Target: a mean nearest-neighbour distance of 2.2781 Å ± 0.0006 Å for Zr6CN3 (R3). Setting varied: strain along [0001] under uniaxial stress. Method: PET-MAD-S 1.6 in UPET. Runs are available only at 0, +0.75, +1.5 and +2.25 %.

The search starts at 0 %, where the value is 2.2653 Å. The result so far is too low. Since stretching a crystal usually moves its atoms apart, the next run uses +0.75 %, which gives 2.2693 Å. The last two results, joined by a straight line, point to about +2.40 %. We run the nearest available setting, +2.25 %, and obtain 2.2782 Å. The result matches the target of 2.2781 Å within the tolerance, so the search stops after three runs.